Which of these 10 crystals of four elements comes to a maximum lasting d-shell moment of 3.00 μB, within 0.10 μB? Each is calculated in turn with PBEsol+DMFT using w2dynamics. All structures were taken after a relaxation with PBEsol. The DMFT results are for the paramagnetic state at 600 K. Previous calculations supply the following values of maximum instantaneous d-shell moment:

| candidate | max. instantaneous moment of a d shell (μB) |
|---|---|
| In2Ni2SnSb (P-4m2) | 0.95 |
| ZrTiNbN3 (Imm2) | 1.60 |
| TiMnCo4Pb2 (P4/nmm) | 3.77 |
| FeAg2GeSe4 (Pmn2_1) | 3.85 |
| BaMnAsF (P4/nmm) | 4.59 |
| InNi4Sn2Sb (I4/mmm) | 0.94 |
| GdYCuO4 (Cmcm) | 0.79 |
| Fe2Ni2Ir5Si (P4/mmm) | 2.15 |
| LaTiAl2O6 (P-3m1) | 1.31 |
| Ba2LaRuO6 (R-3) | 2.71 |

Earlier results for crystals of four elements show that those with a larger maximum instantaneous d-shell moment mostly have a larger maximum lasting d-shell moment. This guides the choice among the candidates. For LaTiAl2O6, calculated first, the result is 0.99 μB. Too low. The next candidate should have a larger maximum instantaneous d-shell moment, so we take Fe2Ni2Ir5Si (2.15 μB). Its result is 1.20 μB. To raise the result, we choose TiMnCo4Pb2, whose maximum instantaneous d-shell moment of 3.77 μB is larger. The calculation gives 3.64 μB. To lower the result, we choose Ba2LaRuO6, whose maximum instantaneous d-shell moment of 2.71 μB is smaller. The calculation gives 2.40 μB. No crystal meeting the condition was found in four runs. Taken together with the guiding rule, the results narrow the wanted maximum instantaneous d-shell moment to the interval between 2.71 μB and 3.77 μB. The untried candidates all lie outside it, so the search ends. The closest value obtained was 2.40 μB, for Ba2LaRuO6.